At which biaxial strain in the (001) plane does the minimum direct gap of AlSb (zinc blende) reach 2.42 eV, within 0.01 eV? We answer this with G0W0@PBE calculations in ABINIT. These calculations start from structures relaxed with LDA. Calculations are available only at -4.5, -3, -1.5 and 0 %.

The first run, at -1.5 %, gives 2.46 eV.

With the result above the target and only one point available, a run at -4.5 % tests the direction. It returns 2.55 eV.

A straight line through the last two runs reaches the target at about -0.2 %. The nearest available setting, 0 %, gives 2.39 eV.

The search ends without a matching setting. Adjacent settings -1.5 % and 0 % bracket the target of 2.42 eV, yet both miss the tolerance. The nearer result belongs to 0 % (2.39 eV), and interpolation gives an estimate of about -0.6 %.